## Tuning the bulk modulus of AgBr (rock salt) by share of Ag replaced by Li

At which share of Ag replaced by Li does the bulk modulus of AgBr (rock salt) come to 44.83 GPa? The tolerance is 1.00 GPa. Runs are done with PET-OMAD-S in UPET. The available settings are 0, 25, 75 and 100 %. No others can be run.

Starting point: 100 %. Result: 29.82 GPa.

An extreme setting was used for the first run. The value it gave was too low. The search can only move one way from there. 75 % came next. It gave 35.50 GPa.

By a straight line through the last two results, the target lies near 34 %. 25 % is the closest setting available. It yields 44.17 GPa.

The target was 44.83 GPa. This result is within the tolerance. No further runs are needed.